Using VASP at the rSCAN level, we looked for a crystal among 10 crystals of four elements whose effective hole mass is 1.14 mₑ, within 0.04 mₑ, one calculation at a time.

The band gap of each candidate is already known from earlier calculations:

```
candidate,band gap (eV)
AlGaAg2O4 (C2/m),0.76
BaHf2PbO6 (Amm2),4.22
BaSrZr2O6 (R3m),3.80
TaMnAlCo (F-43m),0.41
Al4SbAs2P (Pmm2),0.99
Ta2Fe2BiSb (P-4m2),1.06
Ag6AsPS6 (R3),1.39
MgTaVO6 (Cm),2.70
NaSr2AsI2 (P-6m2),1.27
RbSr2AsI2 (P-6m2),1.15
```

Earlier results for crystals of four elements suggest that the effective hole mass is mostly larger where the band gap is larger, and the search uses this as a guide.

For RbSr2AsI2, the first candidate, the effective hole mass is 0.96 mₑ. The value is too low, so the next candidate, NaSr2AsI2, has a larger band gap (1.27 eV). It yields 1.12 mₑ. That identifies the crystal sought, and no further candidates are needed.